The mean nearest-neighbour distance of AlGaIn2S6 (P-6m2) should come to 2.4099 Å, within 0.0010 Å. Runs with PBEsol in VASP 6.6.1 search for the pressure that gives it. Settings are limited to 0, 0.5, 1 and 2 GPa.

Starting at 0 GPa gives 2.4291 Å. Because pressure usually brings the atoms closer together, a value that is too high points to 0.5 GPa as the next setting. It gives 2.4240 Å. From the last two runs, a straight line points to about 1.88 GPa. Running at the nearest setting, 2 GPa, gives 2.4097 Å. The result is within tolerance, which ends the search after three runs.

Below are all runs from this page, in the order they were made.

```
pressure (GPa),mean nearest-neighbour distance (Å)
0,2.4291
0.5,2.4240
2,2.4097
```